Which of 9 crystals with the rock-salt structure has a longitudinal speed of sound of 8.211 km/s, within 0.200 km/s? We calculated the longitudinal speed of sound for one candidate at a time with AM05 in VASP. From earlier calculations, the candidates have the following volumes per atom:

| candidate | volume per atom (Å³) |
|---|---|
| AlN | 8.257 |
| TiAs | 16.754 |
| ScN | 11.184 |
| NaBr | 26.993 |
| TiP | 14.910 |
| ZrC | 12.698 |
| LaO | 16.535 |
| SrS | 27.045 |
| TiN | 9.304 |

Among earlier results for crystals with the rock-salt structure, those with a larger volume per atom mostly have a lower longitudinal speed of sound, which guides the choice here.

The first candidate is LaO, with a longitudinal speed of sound of 5.438 km/s. Since the value falls short, we chose TiN, with a smaller volume per atom of 9.304 Å³, and obtained 10.147 km/s. From the last two runs, a linear estimate points to a volume per atom of about 12.277 Å³. ZrC, with 12.698 Å³, is closest among the rest and yields 8.299 km/s. That identifies the crystal sought, and no further candidates are needed.